Calculations with PBE in VASP 6.6.1 were run on one candidate at a time to find which of 10 crystals with the wurtzite structure had a lattice parameter a of 4.2531 Å, within 0.0600 Å. Values of mean atomic mass, available in advance for all candidates, are listed here.

\begin{tabular}{lr}
\hline
candidate & mean atomic mass (u) \\
\hline
AgCl & 72 \\
GaP & 50 \\
HgTe & 164 \\
CdSb & 117 \\
CdTe & 120 \\
AlN & 20 \\
AlP & 29 \\
ZnTe & 96 \\
CuSe & 71 \\
SiC & 20 \\
\hline
\end{tabular}

Among crystals with the wurtzite structure, a higher mean atomic mass had mostly gone with a larger lattice parameter a in earlier results, and the choice was guided by this.

SiC was calculated first and gave 3.0917 Å.

The result was below the target, so the next candidate had a higher mean atomic mass. This was CdTe (120 u), which gave 4.6757 Å.

The last two results, joined by a straight line, suggested a mean atomic mass of about 93 u. The next run was therefore for ZnTe, at 96 u, and gave 4.3596 Å.

A straight line through the last two results gave about 88 u for the mean atomic mass at the target. The candidate left closest to this was AgCl, at 72 u, and it gave 4.3005 Å.

AgCl met the target with 4.3005 Å, after four runs.